We want to find, among 12 crystals of three elements, one with a band gap of 3.91 eV give or take 0.20 eV. Each candidate is calculated in turn using VASP with HSEsol. The structures used here were relaxed beforehand with PBEsol. The following table gives the mean atomic mass of each candidate, known before the search starts.

```
candidate  structure  mean atomic mass (u)
HfTiO4      P2_12_12                  48.4
Ge2SnSe3          Cm                  83.5
Cr2CdSe4      spinel                  76.0
Rb2NiF6        Fm-3m                  38.2
TaNbP2            Pc                  84.0
CaHgAs      P6_3/mmc                 105.2
Ce3HfO8        Pm-3m                  60.6
Sc2Ti2O7       Fd-3m                  27.1
AlIn4As5          Cm                  86.1
Cd8Se5S3        P2/m                  86.9
AlInAs2        P-4m2                  72.9
PbSb2Te4       I-4m2                 137.3
```

Previous results for crystals of three elements show band gap mostly decreasing as mean atomic mass increases, so the candidates are chosen with that in mind. We start with Ge2SnSe3, which gives 0.41 eV. Too low, so we pick a candidate with a lower mean atomic mass. Sc2Ti2O7 has 27.1 u and gives 3.84 eV. This crystal meets the target within the tolerance. The search took two runs in total.